# Finding a match for a given maximum zone-centre phonon frequency without LO shift in crystals of space group Cm

This memo tracks a search over 14 crystals of space group Cm. Target maximum zone-centre phonon frequency without LO shift: 132 cm⁻¹, within 30 cm⁻¹. Runs use SevenNet-0 in SevenNet, one crystal at a time.

The table lists the bulk modulus for each candidate, from earlier calculations.

```json
[
  {"candidate": "Hg5Te3Se2", "bulk modulus (GPa)": 35.3},
  {"candidate": "ZnIn4SnN6", "bulk modulus (GPa)": 120.3},
  {"candidate": "TaW2CN2", "bulk modulus (GPa)": 330.6},
  {"candidate": "Mg5SnO6", "bulk modulus (GPa)": 73.8},
  {"candidate": "Ni3Sn2Bi2", "bulk modulus (GPa)": 84.3},
  {"candidate": "K3TaNb2O9", "bulk modulus (GPa)": 118.8},
  {"candidate": "MnCoB", "bulk modulus (GPa)": 207.9},
  {"candidate": "Al3SbAsP", "bulk modulus (GPa)": 69.7},
  {"candidate": "Y2SiGeO7", "bulk modulus (GPa)": 129.1},
  {"candidate": "AlGaInSb3", "bulk modulus (GPa)": 40.8},
  {"candidate": "Cu2HgSiTe3S", "bulk modulus (GPa)": 40.9},
  {"candidate": "FeNi3B4", "bulk modulus (GPa)": 257.3},
  {"candidate": "Lu2AlGaO6", "bulk modulus (GPa)": 120.3},
  {"candidate": "Y2Sc3InN6", "bulk modulus (GPa)": 175.2}
]
```

In earlier results for crystals of space group Cm, bulk modulus and maximum zone-centre phonon frequency without LO shift mostly rise together. A higher bulk modulus points to a higher maximum zone-centre phonon frequency without LO shift. The next candidate is picked on that basis.

First candidate: Y2SiGeO7. Its maximum zone-centre phonon frequency without LO shift is 984 cm⁻¹. Above target. Next candidate: Hg5Te3Se2, whose bulk modulus is lower at 35.3 GPa. Result: 148 cm⁻¹. This is the crystal in question, and the search is done.